The strain along [001] under uniaxial stress at which Ba2TiSnO6 (P4/mmm) has a band gap of 1.63 eV (tolerance 0.01 eV) is determined from a series of PBE calculations with VASP. Calculations are available only at 0, +0.75, +1.5 and +2.25 %.

Starting at 0 %, the value obtained is 1.76 eV.

The value from the first run, taken at the outermost setting, was too high. This left one side of the range open, and +0.75 % was tried next, with the result 1.69 eV.

A straight line through the last two runs reaches the target at about +1.39 %. The nearest available setting is +1.5 %, which gives 1.63 eV.

This meets the target within the tolerance. No further runs were made.